## The biaxial strain in the (0001) plane required for a prescribed mean nearest-neighbour distance in Al3InO6 (R32)

I ask at which biaxial strain in the (0001) plane the mean nearest-neighbour distance of Al3InO6 (R32) reaches 1.868 Å, within 0.002 Å, and answer this with PET-OMAD-S+D3(BJ) calculations in UPET 0.3.1. Only the settings -2, -1, 0, +1 and +2 % could be computed, so the answer has to be chosen from among them.

The initial run at 0 % gives a value of 1.887 Å. At this point my result was too high. It is known that stretching a crystal usually moves its atoms apart, so the next setting I chose was -1 %, and it yielded 1.877 Å. A linear estimate from the last two points gives about -1.9 %. I therefore run at -2 %, the nearest available setting, and get 1.867 Å. This matches the target of 1.868 Å within the tolerance, so I stopped the search after three runs.

All calculations described above appear in the following table, in the order they were made.

| strain (%) | mean nearest-neighbour distance (Å) |
|---|---|
| 0 | 1.887 |
| -1 | 1.877 |
| -2 | 1.867 |